Candidates are taken from 14 calcium vacancies and calculated one by one with SevenNet 0.13.0 at the SevenNet-l3i5 level, until one has a defect formation energy within 0.400 eV of 10.252 eV. Table: outward shift of the neighbours per candidate, from earlier calculations.

| candidate | crystal structure | defect | mean outward shift of neighbours (Å) |
|---|---|---|---|
| Ca2Ge2Sn | P4/mbm | Ca vacancy, cell of 29 atoms | 0.0 |
| Ca6SeSO4 | P-3m1 | Ca vacancy (next to 3 O and 3 S), cell of 35 atoms | 0.1 |
| CaAl2 | cubic Laves | Ca vacancy, cell of 23 atoms | 0.0 |
| CaF2 | fluorite | Ca vacancy, cell of 47 atoms | 0.2 |
| CaCuO2 | P4/mmm | Ca vacancy, cell of 31 atoms | 0.1 |
| SrCaTi2O6 | I-42m | Ca vacancy, cell of 39 atoms | 0.2 |
| CaCo2P2 | I4/mmm | Ca vacancy, cell of 24 atoms | 0.0 |
| CaSc2CO2 | I4/mmm | Ca vacancy, cell of 29 atoms | 0.3 |
| CaZnF4 | I4_1/a | Ca vacancy, cell of 23 atoms | 0.3 |
| CaPd3O4 | Pm-3n | Ca vacancy, cell of 31 atoms | 0.1 |
| CaCN2 | R-3m | Ca vacancy, cell of 31 atoms | 0.2 |
| CaPbF4 | R-3m | Ca vacancy, −1% biaxial strain in the (0001) plane, cell of 23 atoms | 0.4 |
| CaPd2 | cubic Laves | Ca vacancy, cell of 23 atoms | −0.1 |
| CaSe | rock salt | Ca vacancy, cell of 31 atoms | 0.1 |

In earlier results for calcium vacancies, outward shift of the neighbours and defect formation energy mostly rise together: a larger outward shift of the neighbours means a higher defect formation energy. This informs which candidate is tried.

1. Candidate 1: the Ca vacancy in CaSe, result 1.540 eV.
2. Below target. A candidate with a larger outward shift of the neighbours is taken: the Ca vacancy in CaPbF4, outward shift of the neighbours = 0.4 Å, giving 10.214 eV.

This is the crystal being searched for, and the search ends.